The question addressed here is which of 11 crystals that contain silicon has a minimum direct gap of 1.17 eV, within 0.10 eV. The minimum direct gap is calculated for one candidate at a time with SCAN in VASP. The crystal structures used in these calculations had previously been relaxed with PBEsol.

For all candidates, the mean atomic mass is available beforehand and appears in the table that follows.

```
candidate,mean atomic mass (u)
Si3N4 (Fd-3m),20
Zr5SiN8 (F-43m),43
Hf5SiN8 (F-43m),74
Si3GeO8 (C2/m),24
TiSi3O8 (Cmmm),22
TiSi5C6 (P3m1),22
Ti2Pt2SiGe (P-4m2),98
Sr2Si (Pnma),68
Si5Ge7 (P3m1),54
TiSiC2 (P6_3mc),25
Mg2SiSnAs4 (I-4),62
```

Among crystals that contain silicon, previous calculations indicate that a higher mean atomic mass generally accompanies a smaller minimum direct gap. The search is directed accordingly.

The first candidate is Si3GeO8, and its minimum direct gap comes out at 4.58 eV.

This result is too high, so a crystal with a higher mean atomic mass is taken next: Ti2Pt2SiGe, whose mean atomic mass is 98 u. It gives 1.17 eV.

This crystal is therefore the one sought, and the search concludes.